Matching a chosen electron affinity within films that contain sulfur

Aim: among 10 films that contain sulfur, find one with an electron affinity of 4.023 eV, within 0.100 eV. Candidates are calculated one by one with r2SCAN in VASP 6.6.1. The table lists the band gap for each candidate, taken from earlier calculations.

| candidate | crystal structure | film | band gap (eV) |
|---|---|---|---|
| TaAgS3(110) | Cmcm | 13.0 Å | 0.3 |
| Zn3Hg2SeS4(11-20) | R3m | 5.9 Å | 2.1 |
| CdHgSeS(11-20) | R3m | 8.5 Å | 1.4 |
| Cd4HgS5(11-20) | R3m | 6.2 Å | 1.9 |
| ZnAsS(010) | Pnma | 7.4 Å | 0.5 |
| Zn2TeS(11-20) | R3m | 4.0 Å | 3.1 |
| SrS(110) | rock salt | 4.2 Å | 3.2 |
| MgPbS2(010) | Pmmn | 8.5 Å | 1.6 |
| K2S3(100) | Cmc2_1 | 10.8 Å | 1.8 |
| KHgS(001) | C2/m | 14.2 Å | 1.3 |

Earlier results for films that contain sulfur show that those with a larger band gap mostly have a smaller electron affinity. This guides the choice here, though the rule is drawn from films that contain sulfur only.

The search starts with Cd4HgS5(11-20), whose electron affinity comes out at 4.128 eV. Since the value is too high, Zn3Hg2SeS4(11-20) is chosen for its larger band gap of 2.1 eV. Its result is 4.077 eV. Having found the crystal that meets the target, the search stops after two runs.